For LaAlO3 (R-3c), the biaxial strain in the (10-10) plane is sought at which the mean nearest-neighbour distance comes to 2.0073 Å, with a tolerance of 0.0009 Å. The runs are PBEsol calculations performed in VASP 6.6.1. The set of settings at which runs are possible is limited to -1, 0, +1 and +2 %.

Starting at 0 %, the calculation returns 2.0158 Å. The current value is too high. It is known that stretching a crystal usually moves its atoms apart. The search therefore moves to -1 %, which yields 2.0069 Å. The target, 2.0073 Å, is thus reached within the tolerance after two runs.